Finding the pressure at which NiRu3 (Pmmm) reaches a chosen Fermi velocity

The aim is a Fermi velocity of 3.86 ×10⁵ m/s for NiRu3 (Pmmm), within 0.01 ×10⁵ m/s, by changing the pressure. Each setting was calculated with PBEsol, using FLEUR MaX-R8.1. One thing to be aware of is that the setting cannot be varied freely. Runs are possible at 0, 2.5, 5 and 7.5 GPa and at no other values.

I started at 0 GPa, which gives 3.79 ×10⁵ m/s. Starting at an extreme setting has a useful consequence here: the value was too low, so every remaining candidate lies on the same side. The next run used 5 GPa and returned 3.86 ×10⁵ m/s. This result is within the tolerance, which ends the search.